The question here is at which biaxial strain in the (001) plane the volume per atom of ZrHf2Si4SnO16 (Immm) comes within 0.02 Å³ of 9.79 Å³. I answered it with PET-MAD-S 1.6 calculations in UPET. My runs can be set up at -3.6, -2.4, -1.2 and 0 % and nowhere else.

I started at −3.6 %, which gives 9.63 Å³.
So far the value is too low. Since stretching a crystal usually gives it more volume, I moved to −2.4 %, which gives 9.78 Å³.
That result lies close enough to the target of 9.79 Å³, and the search stops after two runs.